### Selecting a crystal by band gap from crystals of four elements

Of 9 crystals of four elements, one is sought whose band gap comes to 3.872 eV, within 0.200 eV. Each candidate is calculated in turn with HSE06 in VASP 6.6.1. The crystal structures were relaxed with r2SCAN beforehand. Known values of the mean atomic mass for all candidates:

```
candidate    structure  mean atomic mass (u)
Zr2SiGeO8          I-4                    34
Li2TiTeO6           R3                    29
Al4Cu4Se7S        Imm2                    59
CoCuPd2O4         P2/m                    50
CaMg2PN         P4/mmm                    27
Cd2SiGeO6       P2_1/c                    42
Li2GaInS4        I-42m                    41
Ta2NbVO10           Pm                    48
Cd4Hg2TeSe5       P3m1                   114
```

For crystals of four elements, earlier results link a higher mean atomic mass to a smaller band gap in most cases. The choice of the next candidate follows this trend.

The first candidate is Ta2NbVO10, with a band gap of 2.782 eV.

The result is too low. A crystal with a lower mean atomic mass follows, Zr2SiGeO8 at 34 u, and gives 5.923 eV.

Drawing a straight line through the last two results gives a mean atomic mass of about 43 u. Cd2SiGeO6, with 42 u, lies nearest and yields 3.683 eV.

The result lies within the tolerance, so this crystal is the one sought. The search took three runs.